To find which of 12 crystals that contain tin came to an effective hole mass of 0.62 mₑ, within 0.05 mₑ, candidates were calculated singly in VASP 6.6.1 with SCAN. The geometries used here came from an earlier relaxation with PBEsol.

The minimum direct gap of each candidate, known from earlier calculations, was as follows.

```
candidate	minimum direct gap (eV)
PtSnS4 (Imma)	1.292
TiSn2Pb3O9 (Pm)	2.577
Sr3ZrSn2O9 (Cmmm)	3.697
SiGe2SnO8 (Imm2)	2.339
SiGe2SnO8 (Cmmm)	2.390
Si2GeSnO8 (Pmmm)	2.954
HfSnPb2O6 (I4mm)	3.050
TiSnPb2O6 (P4mm)	2.453
ZrTiSn2O6 (P4/mmm)	1.514
InCuSn2P4 (I-4)	0.473
Si6Ge7Sn (R3)	1.576
LiSn2BiO6 (R3)	3.213
```

The search was guided by a trend seen earlier for crystals that contain tin: where the minimum direct gap was larger, the effective hole mass was mostly larger as well.

The first candidate was SiGe2SnO8 (Cmmm), whose effective hole mass came out as 1.42 mₑ. Since the value exceeded the target, the next candidate was PtSnS4, with a smaller minimum direct gap of 1.292 eV. Its result was 0.63 mₑ. As this crystal met the target of 0.62 mₑ, it was taken as the result of the search.